For LiScS2 (R-3m), which strain along [1-100] under uniaxial stress gives a phonon-limited electron mobility at 300 K along the stress of 64.58 cm²/(V s), within 0.90 cm²/(V s)? I find out by running PBEsol calculations in Quantum ESPRESSO. Mobilities combine HSE06 bands (VASP) with GGA electron–phonon couplings (Quantum ESPRESSO). You can choose among 0, +0.75, +1.5 and +2.25 %, since these are the settings at which runs can be done.

My first run, at 0 %, gives 77.65 cm²/(V s).

My first run already used a setting at one end of the range, and its value came out too high. That leaves only settings on one side, so I try +0.75 % next. It gives 70.98 cm²/(V s).

A straight line through the last two runs reaches the target at about +1.47 %. The nearest setting available is +1.5 %, and it gives 64.73 cm²/(V s).

This meets the target of 64.58 cm²/(V s) within the tolerance, and the search stops.